I searched for the share of Zn replaced by Mg that gives ZnO (zinc blende) a lattice parameter a of 4.476 Å, accepting a deviation of 0.002 Å. All runs used LDA with GPAW. Please keep in mind that only 0, 25, 50, 75 and 100 % can be computed. Intermediate settings are not accessible.

At 25 %, the calculation gives 4.484 Å. The value is above the target. Since one point does not indicate the direction, I tried 75 % next, which gave 4.505 Å. Drawing a straight line through the two most recent points puts the target near 6 %, so the next run is at 0 %, the closest setting available, and it yields 4.476 Å. The result is within the tolerance, which ends the search after three runs.